The mean nearest-neighbour distance of AlWO4 (Cmmm) as a function of the strain along [010] under uniaxial stress

We seek the strain along [010] under uniaxial stress at which AlWO4 (Cmmm) has a mean nearest-neighbour distance of 1.890 Å. A deviation of 0.001 Å is accepted. The mean nearest-neighbour distance is calculated with HSE06, using the unnamed code. Only the settings -1.5, -0.75, 0, +0.75 and +1.5 % can be computed. Values between them are not available.

We begin at 0 %. The result is 1.896 Å. So far the result is too high. It is known that stretching a crystal usually moves its atoms apart. The search therefore moves to -0.75 %. The value there is 1.890 Å. The result is close enough to 1.890 Å. The search is complete after two runs.